Which of these 10 crystals that contain selenium has a band gap of 3.31 eV, to within 0.10 eV? We work through them one at a time with mBJ in VASP 6.6.1. The crystal structures were relaxed beforehand with PBEsol, not with the method used for these values. We have the mean atomic mass for all candidates in hand. Here it is.

| candidate | structure | mean atomic mass (u) |
|---|---|---|
| Zn6Cd2TeSeS6 | Pm | 64 |
| ZnCd3Se4 | P-43m | 90 |
| Mg2Zn3SeS4 | R3m | 45 |
| Mg3ZnSe4 | R-3m | 57 |
| ZnAlInSe4 | I-4 | 75 |
| ZrHfTi2Se8 | Pm | 83 |
| ZnCd3Se8 | R-3 | 86 |
| Sn2Pb2Te3Se | C2/m | 139 |
| Cd2HgTe2Se | Imm2 | 127 |
| Na4SeS | P4/mmm | 34 |

To pick candidates we lean on earlier results for crystals that contain selenium: those with a higher mean atomic mass mostly have a smaller band gap. We begin with ZnCd3Se4 and obtain 2.12 eV. Since we fell short, we look for a lower mean atomic mass. Mg3ZnSe4, at 57 u, gives 1.96 eV. The value for Mg3ZnSe4 moved the wrong way, which shows that the mean atomic mass is not the whole story. We keep going. To bring the value up we choose a lower mean atomic mass: Na4SeS has 34 u and gives 4.57 eV. Drawing a straight line through the last two points, we expect the target near a mean atomic mass of 45 u. So we take Mg2Zn3SeS4 (45 u) and get 3.30 eV. The result lies within the tolerance, so this crystal is the one we wanted.